The task is to find the biaxial strain in the (10-10) plane at which the volume per atom of GaBSbP (P3m1) reaches 18.51 Å³, within 0.05 Å³. We answer this with LDA calculations in Quantum ESPRESSO 7.5. Runs can only be done at the following settings: -1.6, -0.8, 0, +0.8 and +1.6 %.

The first run, at +1.6 %, gives 19.00 Å³. We know that stretching a crystal usually gives it more volume. With the current value too high, that points towards 0 %, and the run there gives 18.51 Å³. That falls within the tolerance, so the search is finished.